The goal is the shear strain between [1-100] and [11-20] at which HfTe2 (CdI2 type) has a mean nearest-neighbour distance of 2.8801 Å, to within 0.0004 Å. Each run uses rev-vdW-DF2 in VASP 6.6.1. Only 0, +0.75, +1.5 and +2.25 % are open to calculation.

A first calculation at +2.25 % gives 2.8748 Å. The value from the first run is too low. That run used an extreme setting, so every remaining setting lies on one side. We try +1.5 % next and get 2.8775 Å.

By a linear estimate, the target lies at about +0.78 %. The closest available setting is +0.75 %, and it gives 2.8803 Å. This is within the tolerance. The search ends.